This record asks which of 13 crystals that contain molybdenum has a maximum lasting d-shell moment of 0.072 μB, to within 0.006 μB. The maximum lasting d-shell moment is calculated for one candidate at a time with PBEsol+DMFT in w2dynamics. Structures were taken as relaxed with r2SCAN prior to the calculations reported here. DMFT describes the paramagnet at 600 K. The table below lists the maximum instantaneous d-shell moment of each candidate, taken from earlier calculations.

| candidate | max. instantaneous moment of a d shell (μB) |
|---|---|
| NbAl3Mo4 (P4/mmm) | 1.76 |
| Ca3HfMoO7 (I4mm) | 1.89 |
| MoGe (P2_13) | 1.77 |
| W2MoSi6 (Fmmm) | 1.66 |
| Al2W3Mo3 (R32) | 1.74 |
| GaMo2C (R3m) | 1.75 |
| TaWMo4 (Cmmm) | 1.74 |
| MoSiGe (F222) | 1.71 |
| Al10WMo (P312) | 1.73 |
| Mo2O3 (R-3c) | 1.63 |
| Ta3Mo2 (R-3m) | 1.71 |
| MoSiC2 (P6_3mc) | 1.74 |
| W2Mo3N5 (P-6m2) | 1.72 |

Among crystals that contain molybdenum, a larger maximum instantaneous d-shell moment has mostly gone with a larger maximum lasting d-shell moment in earlier results. The search used this as a guide. Starting with GaMo2C, the calculated maximum lasting d-shell moment is 0.089 μB. To bring the value down, a candidate with a smaller maximum instantaneous d-shell moment is needed. Al2W3Mo3, whose maximum instantaneous d-shell moment is 1.74 μB, gives 0.070 μB. As this is close enough to the target of 0.072 μB, no further crystals were examined.